### Which of the crystals that contain hafnium comes closest to the wanted band gap

Which of 11 crystals that contain hafnium has a band gap of 3.17 eV, within 0.20 eV? The band gap is calculated with revPBE in GPAW 26.7.0, one candidate at a time. The crystal structures were relaxed beforehand with PBEsol.

For all candidates, the mean atomic mass is known in advance. The values are as follows.

| candidate | structure | mean atomic mass (u) |
|---|---|---|
| ZrHfO4 | Pc | 55.6 |
| BaHf2SnO6 | Pmm2 | 70.9 |
| HfTiAg | I4mm | 111.4 |
| Ba3HfPb2O9 | Amm2 | 76.6 |
| ZrHfSiGeO8 | I-4m2 | 41.5 |
| BaZrHfSnO6 | Fmm2 | 62.2 |
| Hf5SnN6 | C2/m | 91.3 |
| Ba3HfTi2O9 | Amm2 | 55.3 |
| HfO2 | P4_2/nmc | 70.2 |
| ZrHfC2 | P4/mmm | 73.4 |
| Ca2ZrHfO6 | P4/mmm | 44.6 |

For crystals that contain hafnium, earlier results indicate that the band gap is mostly smaller where the mean atomic mass is higher. This serves as a guide.

The calculation for ZrHfO4, the first candidate, yields 4.01 eV. The value lies above the target. Next comes BaZrHfSnO6, which has a higher mean atomic mass, namely 62.2 u, and gives 3.07 eV. The target was 3.17 eV. This crystal meets it within the tolerance, so the search stops here.